### Identification of a crystal with a prescribed surface energy among films with (10-10) faces

Among 10 films with (10-10) faces, the one with a surface energy of 1.076 J/m², within 0.070 J/m², is sought. The surface energy is calculated for one candidate at a time with PBE in VASP 6.6.1.

The candidates are listed below together with their mean nearest-neighbour distance, taken from earlier calculations.

| candidate | crystal structure | film | mean nearest-neighbour distance (Å) |
|---|---|---|---|
| PbSnS2(10-10) | R-3m | 6.0 Å | 2.66 |
| Al6As5P(10-10) | P31m | 18.1 Å | 2.43 |
| MnBi(10-10) | NiAs type | 3.7 Å | 2.81 |
| AlN(10-10) | wurtzite | 5.4 Å | 1.80 |
| NiPd(10-10) | P-3m1 | 9.3 Å | 2.49 |
| Co(10-10) | hcp | 13.0 Å | 2.45 |
| In6Sb5P(10-10) | P-3m1 | 7.3 Å | 2.88 |
| GaSb(10-10) | wurtzite | 3.8 Å | 2.66 |
| NiSb(10-10) | NiAs type | 13.8 Å | 2.57 |
| Mg5Au(10-10) | R32 | 4.6 Å | 2.80 |

For films with (10-10) faces, a larger mean nearest-neighbour distance has been found in earlier results to go mostly with a lower surface energy, and the selection was guided accordingly.

The search is started with Co(10-10), which gives 2.279 J/m².

This result is too high, so a crystal with a larger mean nearest-neighbour distance is taken next: In6Sb5P(10-10), with a mean nearest-neighbour distance of 2.88 Å. It gives 0.285 J/m².

This result is too low, so a crystal with a smaller mean nearest-neighbour distance is taken next: NiSb(10-10), with a mean nearest-neighbour distance of 2.57 Å. It gives 0.782 J/m².

With the result below the target, NiPd(10-10) is selected next for its smaller mean nearest-neighbour distance of 2.49 Å. This yields 1.293 J/m².

No further candidate was identified. On the basis of the calculated values and the rule applied throughout the search, a mean nearest-neighbour distance between 2.49 Å and 2.57 Å would be required, and no untried crystal lies in this range. The closest value obtained was 1.293 J/m², for NiPd(10-10).